Calculations with PET-MAD-S 1.6, run in UPET, are used to find the strain along [100] under uniaxial stress that brings the mean nearest-neighbour distance of K2TaNbO6 (P4mm) to 2.0977 Å, allowing 0.0009 Å either way. The calculations can only be run at a fixed set of settings, however: -1.5, -0.75, 0, +0.75 and +1.5 %.

At 0 %, the starting point, the result is 2.1023 Å. So far the value is too high. Since stretching a crystal usually moves its atoms apart, the next setting to try is -0.75 %, which gives 2.0973 Å. That is within the tolerance, so the search stops here. Exactly 2.0977 Å would come at roughly -0.690 %, to judge by interpolating between the runs.